We seek a crystal with an effective electron mass of 0.282 mₑ, within 0.020 mₑ, among 11 crystals that contain silicon. Each candidate is calculated in turn with PBEsol, using the unnamed plane-wave code. The minimum direct gap of every candidate is known from earlier calculations. The following table collects these values.

\begin{tabular}{lrr}
\hline
candidate & structure & minimum direct gap (eV) \\
\hline
Si7PbC8 & Pm & 0.93 \\
SiPb2O4 & I4/mmm & 2.10 \\
Si3GeO8 & P1 & 5.00 \\
MgSiAs2 & I-42d & 1.06 \\
Si4GeC & P-1 & 0.45 \\
La3Si2N3O4 & I-4m2 & 1.78 \\
ZnCuAgSiS4 & I-4 & 1.09 \\
K2La2Si3O10 & I4/mmm & 3.37 \\
HfSiSn2O8 & P3m1 & 2.86 \\
BaNa2SiS4 & I-42m & 2.84 \\
Si3N4 & P6\_3/m & 4.39 \\
\hline
\end{tabular}

The choice among candidates rests on a trend seen earlier for crystals that contain silicon. There, a larger effective electron mass mostly accompanies a larger minimum direct gap.

For the first candidate, La3Si2N3O4, the effective electron mass is 0.498 mₑ. The value exceeds the target, so the search moves to a smaller minimum direct gap. The next candidate, Si4GeC, has 0.45 eV. It yields 0.270 mₑ. With this result the sought crystal is found. The search is complete.